The task is to find a crystal with a maximum zone-centre phonon frequency without LO shift of 1033.56 cm⁻¹, within 10.00 cm⁻¹, among 15 crystals of space group P3m1 that contain nitrogen. Calculations run one by one with MACE-MPA-0 in MACE. Each candidate's mean atomic mass is known in advance:

```
candidate	mean atomic mass (u)
ZrNbN	66.0
CdSiSbN	69.1
CdGeN2	53.3
Al3In3As2N4	52.6
ZrHf2C2N	81.0
TaW5N6	98.7
Al3Ga2BN6	26.3
YAl2GaN4	33.6
MgGePN	35.5
HfV5CN5	42.9
YScAlN3	33.8
NbCrN2	43.2
AlB3As2N2	29.7
Al5InPN5	29.2
HfNbCN	74.4
```

Guide for this search: among crystals of space group P3m1 that contain nitrogen, those with a higher mean atomic mass mostly have a lower maximum zone-centre phonon frequency without LO shift. This comes from earlier results. The first candidate is ZrHf2C2N. Its maximum zone-centre phonon frequency without LO shift comes out as 590.78 cm⁻¹. Too low. So the next pick has a lower mean atomic mass. Al3Ga2BN6, with 26.3 u, gives 1031.02 cm⁻¹. This is the crystal the search was for. The search ends.